The question here is at which share of Pb replaced by Cd the maximum zone-centre vibration frequency of PbSe (rock salt) reaches 74.69 cm⁻¹, within 4.00 cm⁻¹. We answer it with r2SCAN calculations in the unnamed plane-wave code. The calculations are restricted to the following settings: 0, 25, 50, 75 and 100 %.

The initial setting is 50 %, and it gives 119.40 cm⁻¹. The first value is too high. A run at 75 % is needed to establish the direction, and it gives 143.74 cm⁻¹. Drawing a straight line through the two most recent points gives roughly 4 % for the target. The closest setting we can use is 0 %, and it yields 76.89 cm⁻¹. Since this matches the target of 74.69 cm⁻¹ within the tolerance, no further runs are needed.